## A target density among crystals of space group Pmm2

This brief searches 14 crystals of space group Pmm2 for a density of 2.5 g/cm³ within 0.3 g/cm³. Candidates are calculated one by one with GFN1-xTB in tblite.

Each candidate's mean atomic mass is known in advance:

```
candidate     mean atomic mass (u)
Al5GaAs6                     54.51
AlGa2InSbAs3                 78.47
TiVN2                        31.71
WMo3Se8                      91.95
Ru11Mo                      100.64
SiGe2C                       46.34
In7BAs8                      88.37
IrRu11                      108.67
Si5Ge2PbC4                   45.08
GaInAs2                      83.60
Al2GaInP4                    45.30
In4AsN3                      72.03
Al8AsP7                      31.72
Si3Ge2PbC2                   57.59
```

For crystals of space group Pmm2, earlier data link a higher mean atomic mass to a higher density in most cases, and this steers the selection.

Candidate one is AlGa2InSbAs3: 5.3 g/cm³. Above target. Next is Si3Ge2PbC2, whose mean atomic mass is lower, at 57.59 u. It returns 5.1 g/cm³. That is too high. The next candidate has a lower mean atomic mass: Al8AsP7 (31.72 u), which gives 2.5 g/cm³. The search ends with this crystal, which meets the target after three runs.